### Tuning the lattice parameter a of CaAl2SnO6 (R32) by pressure

At which pressure does the lattice parameter a of CaAl2SnO6 (R32) come to 5.17 Å? The answer is found by calculations with rigid-ion Morse in LAMMPS. A deviation of up to 0.01 Å is accepted. Only the settings 0, 5, 10 and 15 GPa are available for runs.

The search starts at 0 GPa. The result is 5.20 Å. The current value is too high. It is known that pressure usually shortens the lattice parameters. The search therefore moves to 10 GPa, which gives 5.14 Å. A straight line through the last two runs reaches the target at about 5.0 GPa. The nearest available setting is 5 GPa. The run at 5 GPa gives 5.17 Å. The result is close enough to the target. The search finishes after three runs.